The search covers 11 crystals that contain lead, looking for a minimum direct gap of 1.2 eV give or take 0.1 eV. Each candidate is calculated in turn, with r2SCAN in GPAW. Known in advance for every candidate is its mean atomic mass, given here.

| candidate | mean atomic mass (u) |
|---|---|
| V2Pb3O8 (C2) | 65 |
| NaLaPb2O6 (I-42m) | 67 |
| MgSnPbS3 (P3m1) | 74 |
| ZrTiPb2O6 (Pmm2) | 65 |
| Pb4Te2SeS (Pm) | 149 |
| Pb2OF2 (Cmmm) | 94 |
| Sr2PbO4 (I4/mmm) | 64 |
| Pb4SeS3 (C2/m) | 125 |
| HgPb3S4 (P3m1) | 119 |
| Sc2PbB2S7 (R32) | 45 |
| YNbPb2O6 (P4/mmm) | 69 |

Among crystals that contain lead, a higher mean atomic mass has mostly gone with a smaller minimum direct gap in earlier results. The search uses this as a guide, within crystals that contain lead.

First candidate: Pb4SeS3. It gives 0.6 eV. The result falls short. Choosing a lower mean atomic mass leads to Pb2OF2 (94 u), which gives 2.1 eV. A straight line through the last two results puts the target at a mean atomic mass of about 113 u. Of those left, HgPb3S4 comes nearest (119 u) and gives 1.2 eV. This is the crystal that was looked for, so the search ends here.